This search looks for a shear modulus of 41 GPa, within 2 GPa, among 11 elemental crystals. Each candidate is calculated in turn with CHGNet 0.3.0 in the chgnet package. The following table lists the mean nearest-neighbour distance of every candidate from earlier calculations.

| candidate | mean nearest-neighbour distance (Å) |
|---|---|
| Ti (hcp) | 2.890 |
| Si (I4/mmm) | 2.370 |
| Mo (bcc) | 2.744 |
| Pt (R-3m) | 2.807 |
| Au (fcc) | 2.950 |
| Hf (fcc) | 3.164 |
| Zr (hcp) | 3.212 |
| Al (hcp) | 2.827 |
| Sc (fcc) | 3.267 |
| Ni (fcc) | 2.477 |
| Co (hcp) | 2.481 |

Among elemental crystals, those with a larger mean nearest-neighbour distance mostly have a lower shear modulus, according to earlier results. The search uses this trend. Our first candidate, Hf, yields 10 GPa. This falls short of the target. The next candidate has a smaller mean nearest-neighbour distance. We choose Mo, with 2.744 Å, which yields 48 GPa. A linear estimate from the last two results suggests a mean nearest-neighbour distance near 2.821 Å. The closest remaining candidate is Al, with 2.827 Å. Its result is 12 GPa. We draw a straight line through the last two results. It places the target near a mean nearest-neighbour distance of 2.760 Å. The nearest remaining candidate, Pt at 2.807 Å, gives 25 GPa. A total of four runs did not yield the wanted crystal. The search rule, together with these results, points to a mean nearest-neighbour distance between 2.744 Å and 2.807 Å. None of the untried candidates has a mean nearest-neighbour distance within these bounds. The result closest to the target was that of Mo, at 48 GPa.